To find the pressure that brings the volume per atom of Cu2SiP2 (Pmmm) to 15.1 Å³ (within 0.1 Å³), a series of r2SCAN calculations was run in VASP. Runs are available only at 0, 5, 10 and 20 GPa.

The first run, at 10 GPa, gives 13.9 Å³. Current result: too low. It is known that pressure lowers the volume per atom. That points to 5 GPa, which gives 14.4 Å³. From the last two points, a linear estimate places the target at about -2.0 GPa. The run at 0 GPa, the closest setting, returns 15.1 Å³. That meets the target: at 0 GPa, the result is 15.1 Å³, after three runs in total.